The question here is which of 9 films that contain indium has an electron affinity of 4.770 eV, within 0.040 eV, with the electron affinity calculated for one candidate at a time at the optB88-vdW level in SIESTA. The crystal structures used here had previously been relaxed with PBEsol. The band gap of each candidate is known from earlier calculations and is listed in the following table.

```
candidate	crystal structure	film	band gap (eV)
AlGa3In2N6(10-10)	P31m	9.9 Å	1.3
GaIn2P3(11-20)	P3m1	10.1 Å	1.1
InAgO2(11-20)	R-3m	8.2 Å	0.5
InN(110)	zinc blende	3.5 Å	1.3
AlGa2In2P5(010)	Imm2	4.0 Å	1.7
InBiS3(010)	P2_1/m	5.8 Å	1.1
AlIn2Sb2N(11-20)	P3m1	4.1 Å	1.6
VInC2(10-10)	P6_3mc	5.9 Å	0.3
Al2InB3N6(11-20)	–	9 Å, In at the surface	0.8
```

Earlier results for films that contain indium point to a common trend: where the band gap is larger, the electron affinity is mostly smaller. This relation guided the choice of candidates.

1. Beginning with GaIn2P3(11-20), one obtains an electron affinity of 4.132 eV.
2. Because the last value is too low, InAgO2(11-20) is chosen next for its smaller band gap of 0.5 eV, yielding 4.745 eV.

The crystal thus satisfies the requirement, and the search concluded after two runs.